The task is to find, among 8 films with (11-20) faces, one with an ionisation energy of 5.318 eV to within 0.080 eV. I run LDA in Quantum ESPRESSO for one candidate after another. The geometries come from a prior relaxation carried out with PBE.

I list below the known band gap of the candidates, as obtained in earlier calculations.

| candidate | crystal structure | film | band gap (eV) |
|---|---|---|---|
| GaAlP2(11-20) | P3m1 | 9.7 Å | 1.5 |
| Si2GeC(11-20) | P3m1 | 7.1 Å | 0.3 |
| BaSrF4(11-20) | R-3m | 8.6 Å | 5.6 |
| Cs2IF(11-20) | R-3m | 9.6 Å | 3.3 |
| In2PN(11-20) | P3m1 | 5.8 Å | 0.5 |
| Rb2PdC2(11-20) | P-3m1 | 10.9 Å | 1.1 |
| LiNbO3(11-20) | R3c | 10.4 Å | 3.1 |
| AlInAsP(11-20) | P3m1 | 10.3 Å | 1.1 |

I choose the next candidate using a trend seen earlier for films with (11-20) faces: where the band gap is larger, the ionisation energy is mostly higher as well.

For Rb2PdC2(11-20), the first candidate, the ionisation energy comes out as 2.665 eV. The result is below the target. Next is BaSrF4(11-20), with a larger band gap of 5.6 eV, which gives 6.829 eV. Too high, so I move to a smaller band gap and pick Cs2IF(11-20) (3.3 eV). The result is 5.367 eV. With this crystal the search is complete after three runs.